## Finding the share of Al replaced by Ga that gives AlN (zinc blende) a target maximum zone-centre vibration frequency

We want to find the share of Al replaced by Ga at which AlN (zinc blende) has a maximum zone-centre vibration frequency of 645 cm⁻¹, give or take 2 cm⁻¹. The runs use PBE in VASP. The set of settings that can be run is fixed to 0, 25, 50, 75 and 100 %.

Our first setting is 75 %, which gives 675 cm⁻¹.

We are above the target, but one run does not give us a slope. At 50 %, the next run gives 688 cm⁻¹.

That moved away from the target. We go the other way, to 100 %, and get 646 cm⁻¹.

This meets the target within the tolerance. The search took three runs in total.